Using PBE in VASP, we searched for the biaxial strain in the (001) plane giving a band gap of 1.64 eV for Ga3AlN4 (Cm), to within 0.02 eV. The search was limited to the settings for which runs were possible, namely 0, +1, +2 and +3 %.

A first run at 0 % gave 2.03 eV.

With the first run at one end of the range and its value too high, the remaining settings all lay on one side. We ran +2 % next and obtained 1.78 eV.

From a straight line through the last two points, the target lay at about +3.1 %. The run at +3 %, the nearest setting, gave 1.64 eV.

This was within the tolerance, and the search ended after three runs.